The target is a lattice parameter a of 3.87 Å for SnSe2 (CdI2 type), with a tolerance of 0.01 Å. The share of Sn replaced by V is varied, and each setting is calculated with rev-vdW-DF2 in VASP. Only the values 0, 25, 75 and 100 % can be sampled in the calculations.

We start at 25 %. The result is 3.84 Å. The result is below the target. A single run cannot show the direction, so the next run is at 75 %. It gives 3.57 Å. The value moved away from the target. The next run goes the other way, to 0 %. It gives 3.87 Å. This meets the target of 3.87 Å within the tolerance. The search ends.